Which of the crystals that contain lead has the wanted Debye temperature?

Using MACE-MPA-0 in MACE, we calculate the Debye temperature of 10 crystals that contain lead one at a time until one comes to 338.1 K, within 9.0 K.

The table below gives the mean nearest-neighbour distance for each candidate, as obtained in earlier calculations.

```json
[
  {"candidate": "LaSn2Pb", "structure": "P4/mmm", "mean nearest-neighbour distance (Å)": 3.4313},
  {"candidate": "Ti3Pb2O8", "structure": "C2/m", "mean nearest-neighbour distance (Å)": 2.0173},
  {"candidate": "Pb3SeS2", "structure": "P-3m1", "mean nearest-neighbour distance (Å)": 3.0326},
  {"candidate": "HfPbO3", "structure": "cubic perovskite", "mean nearest-neighbour distance (Å)": 2.2512},
  {"candidate": "Rb6PbO5", "structure": "I4mm", "mean nearest-neighbour distance (Å)": 2.5358},
  {"candidate": "CdPbO3", "structure": "cubic perovskite", "mean nearest-neighbour distance (Å)": 2.2711},
  {"candidate": "Si3GePb2C6", "structure": "P31m", "mean nearest-neighbour distance (Å)": 1.9893},
  {"candidate": "CaTi2PbO6", "structure": "Pmm2", "mean nearest-neighbour distance (Å)": 1.9738},
  {"candidate": "CdPb3Se4", "structure": "C2/m", "mean nearest-neighbour distance (Å)": 2.9784},
  {"candidate": "Cs2SnPbCl6", "structure": "P4/mmm", "mean nearest-neighbour distance (Å)": 3.0665}
]
```

Within crystals that contain lead, earlier results show the mean nearest-neighbour distances and Debye temperatures mostly moving in opposite directions, with a larger mean nearest-neighbour distance usually meaning a lower Debye temperature. This is what guides our choice.

CdPbO3 goes first, with a Debye temperature of 263.1 K.

That is too low, so next comes a crystal with a smaller mean nearest-neighbour distance: CaTi2PbO6, whose mean nearest-neighbour distance is 1.9738 Å. It gives 389.4 K.

Drawing a straight line through the last two points, we expect the target at a mean nearest-neighbour distance of roughly 2.0946 Å. Ti3Pb2O8, with 2.0173 Å, is nearest among those left. Its result is 335.9 K.

So this is the crystal in question, and no further candidates need to be checked.